This search looks among 11 films with (11-20) faces that contain antimony for one with an ionisation energy of 5.08 eV, within 0.03 eV. Candidates are calculated one by one with PBEsol in VASP.

The band gap of every candidate is known from earlier calculations. We list them below.

```
candidate          crystal structure   film  band gap (eV)
Ga2InSbP2(11-20)                P3m1  8.1 Å          0.806
Li2NbSbO6(11-20)                 R-3  5.1 Å          2.543
AlIn2Sb2P(11-20)                P3m1  8.7 Å          0.847
Al3InSb3As(11-20)                R3m  8.7 Å          0.495
GaInSbP(11-20)                   R3m  8.5 Å          0.920
Al3GaSb4(11-20)                  R3m  4.4 Å          1.285
NaSbTe2(11-20)                  R-3m  8.7 Å          0.855
LiSbTe2(11-20)                 P-3m1  8.5 Å          0.584
AlBSbAs(11-20)                   R3m  3.8 Å          1.241
CaZn2Sb2(11-20)                P-3m1  4.4 Å          1.258
In2SbAs(11-20)                   R3m  4.5 Å          1.253
```

For films with (11-20) faces that contain antimony, earlier results link the band gap and the ionisation energy. A larger band gap mostly means a higher ionisation energy. The choice of candidates follows this rule. First, LiSbTe2(11-20) is calculated. The result is 4.71 eV. This is under the target. Next is GaInSbP(11-20), with a larger band gap of 0.920 eV. The result is 4.88 eV. A linear estimate from the last two results gives a band gap of about 1.315 eV. The closest remaining candidate is Al3GaSb4(11-20), at 1.285 eV. It gives 5.07 eV. This matches the target of 5.08 eV. The search stops with this crystal.